## Screening crystals of space group R3m for a chosen effective electron mass

Our goal is a crystal with an effective electron mass of 0.433 mₑ, allowing 0.020 mₑ either way. There are 12 crystals of space group R3m to choose from, and each calculation, done with LDA in SIESTA, covers one of them. From earlier calculations we already know the band gap of every candidate:

| candidate | band gap (eV) |
|---|---|
| Bi3SbTe3S3 | 0.447 |
| MgHgS2 | 0.812 |
| Mg2Zn3O5 | 1.580 |
| ScBN2 | 2.430 |
| LiYNCl | 3.400 |
| Al2SeS | 1.072 |
| MgPbTeSe | 0.406 |
| Zn5Te2SeS2 | 0.347 |
| BaSrTi2O6 | 1.835 |
| ZnSiN2 | 0.989 |
| AlBiO3 | 2.101 |
| Mg3BeHg3S7 | 0.664 |

Earlier results for crystals of space group R3m show that those with a larger band gap mostly have a larger effective electron mass. We use this to guide the choice. The first candidate is LiYNCl. Its effective electron mass comes out as 0.691 mₑ. Too high a result points to a smaller band gap, and ScBN2, at 2.430 eV, is calculated next, yielding 1.271 mₑ. The value for ScBN2 went the wrong way. This shows that the band gap is only a rough guide. Since the result exceeds the target, the next candidate has a smaller band gap. This is Zn5Te2SeS2 (0.347 eV), which gives 0.103 mₑ. The last two results define a straight line that meets the target at a band gap of around 0.936 eV. The nearest remaining crystal is ZnSiN2 (0.989 eV), which gives 0.450 mₑ. The result is close enough, so the search can stop here with this crystal.